# Strain along [1-100] under uniaxial stress as a control on the band gap of SnSe2 (CdI2 type)

Calculations with HSE12 in the unnamed plane-wave code serve to locate the strain along [1-100] under uniaxial stress at which SnSe2 (CdI2 type) reaches a band gap of 1.413 eV, within 0.006 eV. All calculations start from structures previously relaxed with r2SCAN+D3(BJ). The available settings were limited to 0, +0.75, +1.5 and +2.25 %.

Starting at 0 %, the calculation gives 1.524 eV. With the first setting already at the limit of the range and its result too high, every remaining candidate lies on one side. Next in line is +1.5 %, with a result of 1.458 eV. Drawing a straight line through the last two results puts the target at about +2.52 %. Of the available settings, +2.25 % is nearest, and it gives 1.411 eV. That result lies close enough to 1.413 eV, so no further run is needed.